Our task is to find a crystal. It should have a Young's modulus of 59.51 GPa, within 1.00 GPa. The candidates are 8 crystals of two elements, and we calculate them one by one with vdW-DF-C09 in SIESTA. Here is a table of the volume per atom for all candidates. The values come from earlier calculations.

| candidate | volume per atom (Å³) |
|---|---|
| LiLa (CsCl type) | 27.7 |
| ZnAg (CsCl type) | 15.1 |
| LaAu (CsCl type) | 25.0 |
| Li2Se (antifluorite) | 18.0 |
| ZnO (wurtzite) | 11.8 |
| MgSe (zinc blende) | 26.8 |
| SnSb (rock salt) | 29.0 |
| NbSe2 (P6_3/mmc) | 21.9 |

Here is a useful pattern from earlier results. Among crystals of two elements, the Young's modulus is mostly lower when the volume per atom is larger. This guides the search.

First we calculate NbSe2. The result is 57.34 GPa.

The result is below what we want. We turn to Li2Se, which has a smaller volume per atom of 18.0 Å³. Its calculation gives 59.83 GPa.

That is a match. The crystal meets the target of 59.51 GPa, and the search ends after two runs.